This search looks for the biaxial strain in its plane that brings the electron affinity of Sb2SeSI2 (single layer) to 4.32 eV (tolerance 0.01 eV). Calculations use PBE+D3 in Quantum ESPRESSO. The crystal structures were relaxed beforehand with PBE+D3(BJ). The available settings are limited to -3, -1.5, 0, +1.5 and +3 %, and the answer must be sought among these.

At 0 % the first run comes out at 4.35 eV. Too high so far. To see which direction helps, a second run at +1.5 %: 4.39 eV. Drawing a straight line through the last two points puts the target near -1.1 %. So next is -1.5 %: 4.32 eV. That matches 4.32 eV within the tolerance. Search finished.